At which biaxial strain in the (100) plane does the mean nearest-neighbour distance of Ba3ZrTi2O9 (P4/mmm) come to 2.15 Å, within 0.01 Å? Calculations with SevenNet-0 in SevenNet answer this. Results are available for -3, -1.5, 0, +1.5 and +3 %, and nowhere in between.

First, at 0 %: 2.19 Å. So far the result is too high, and stretching a crystal usually moves its atoms apart. This points to -3 % as the next setting. It gives 2.15 Å. This is within the tolerance, so the search ends here.